Question: at what pressure does the volume per atom of ScPb2PS6 (Fm-3m) reach 19.6 Å³, within 0.1 Å³? I answered this with PBEsol calculations in Quantum ESPRESSO. There are no runs outside 0, 2, 4 and 8 GPa, so intermediate settings cannot be checked.

A first run at 0 GPa yields 20.5 Å³. The last value is too high, and pressure lowers the volume per atom. The next setting is therefore 4 GPa, with a result of 19.5 Å³. The target was 19.6 Å³, and this result is within the tolerance, which ends the search.